### Matching a wanted minimum direct gap within crystals of space group P6_3/mmc: a computational search

Using SIESTA with revPBE, we calculate the minimum direct gap of 11 crystals of space group P6_3/mmc, one at a time, until one reaches 1.0 eV within 0.1 eV.

From earlier calculations, the candidates have the following values of volume per atom.

| candidate | volume per atom (Å³) |
|---|---|
| YAlO3 | 12.23 |
| CuScO2 | 13.34 |
| SrTiO3 | 12.91 |
| K3Sb | 45.83 |
| ScN | 13.79 |
| NaNbS2 | 18.55 |
| LuAlO3 | 11.86 |
| C | 5.84 |
| AlBiO3 | 13.62 |
| K3P | 37.68 |
| Hf2SN2 | 14.60 |

Earlier results for crystals of space group P6_3/mmc show that those with a larger volume per atom mostly have a smaller minimum direct gap, which guides our choice among them. We start with C, which gives 5.0 eV. The result is above the target. Next is K3P, with a larger volume per atom of 37.68 Å³, giving 0.4 eV. Since the value falls short, we try NaNbS2, whose volume per atom is smaller at 18.55 Å³. It gives 1.3 eV. The search closes here with no crystal found. Based on the results and the search rule, the wanted crystal should have a volume per atom between 18.55 Å³ and 37.68 Å³. No remaining candidate lies there, and the nearest value came from NaNbS2, with 1.3 eV.